Calculations with PBE in GPAW are used to find, among 14 films with (11-20) faces, a crystal whose electron affinity equals 1.7 eV to within 0.1 eV. Only one candidate is calculated at a time. For each candidate, the band gap has been obtained in earlier calculations. These values are collected in the table below.

```json
[
  {"candidate": "CdS(11-20)", "crystal structure": "wurtzite", "film": "4.2 Å", "band gap (eV)": 2.3},
  {"candidate": "InP(11-20)", "crystal structure": "wurtzite", "film": "6.3 Å", "band gap (eV)": 1.3},
  {"candidate": "Sr2NF(11-20)", "crystal structure": "R-3m", "film": "3.8 Å", "band gap (eV)": 0.4},
  {"candidate": "MgGeN2(11-20)", "crystal structure": "P3m1", "film": "8.1 Å", "band gap (eV)": 0.7},
  {"candidate": "NaHClF(11-20)", "crystal structure": "R3m", "film": "4.1 Å", "band gap (eV)": 5.3},
  {"candidate": "RbKY2F8(11-20)", "crystal structure": "–", "film": "8 Å, Rb at the surface", "band gap (eV)": 6.4},
  {"candidate": "Al2PN(11-20)", "crystal structure": "R3m", "film": "8.7 Å", "band gap (eV)": 0.8},
  {"candidate": "Si3Sn(11-20)", "crystal structure": "P3m1", "film": "10.1 Å, H-capped", "band gap (eV)": 1.1},
  {"candidate": "SrSnSe2(11-20)", "crystal structure": "R-3m", "film": "8.8 Å", "band gap (eV)": 1.6},
  {"candidate": "MgPbSeS(11-20)", "crystal structure": "R3m", "film": "8.1 Å", "band gap (eV)": 1.9},
  {"candidate": "CsRbF2(11-20)", "crystal structure": "R-3m", "film": "4.2 Å", "band gap (eV)": 4.4},
  {"candidate": "CsRbI2(11-20)", "crystal structure": "–", "film": "11 Å, Rb at the surface", "band gap (eV)": 3.4},
  {"candidate": "CuCl(11-20)", "crystal structure": "wurtzite", "film": "3.8 Å", "band gap (eV)": 1.6},
  {"candidate": "Y2Al2SeO5(11-20)", "crystal structure": "–", "film": "11 Å, Se at the surface", "band gap (eV)": 2.7}
]
```

Candidates were chosen with reference to earlier results for films with (11-20) faces, which show that a larger band gap mostly goes with a smaller electron affinity. The first candidate is MgGeN2(11-20), for which an electron affinity of 4.2 eV is obtained. Since the value is too high, the search moves to a larger band gap. For CsRbF2(11-20), with 4.4 eV, 1.0 eV is obtained. Assuming a linear relation between the last two points, the target corresponds to a band gap of roughly 3.6 eV. Among the candidates left, CsRbI2(11-20) is closest at 3.4 eV, and it yields 1.8 eV. This crystal is thus the one sought, and no further candidates were calculated. In total, three runs were made.